### Setting the thickness of a film with (0001) faces so that Sc2O3 (P-3m1) has the required electron affinity

The electron affinity of Sc2O3 (P-3m1) is to be brought to 3.148 eV, within 0.001 eV, by choosing the thickness of a film with (0001) faces. Each run is a PBEsol calculation in the unnamed code. Only 5.5, 11.1, 16.6 and 22.2 Å may be used as settings for the runs.

The first run, at 22.2 Å, gives 3.273 eV. The first run, at the outermost setting, gave a value that is too high. With that, the search can only move in one direction. Next comes 11.1 Å, with a result of 3.148 eV. This is within the tolerance of the target, so the search ends here.